We want to find the strain along [1-100] under uniaxial stress at which HfPt2Se6 (P-3m1) has a uniaxial stress of 1.216 GPa, give or take 0.100 GPa. To do so, we run calculations with PBE+D3(BJ) in GPAW 26.7.0. The calculations can only be carried out at a fixed set of settings, namely -1, -0.5, +0.5 and +1 %.

The search opens at −0.5 %, with a result of −0.605 GPa.

It is known that more stretching needs more tensile stress. Because the result obtained so far is too low, the next run uses +0.5 %, and it yields 0.591 GPa.

A straight line through the last two runs reaches the target at about +1.02 %. The nearest available setting is +1 %, which gives 1.191 GPa.

With this, the target of 1.216 GPa is met within the tolerance, and no further runs are needed.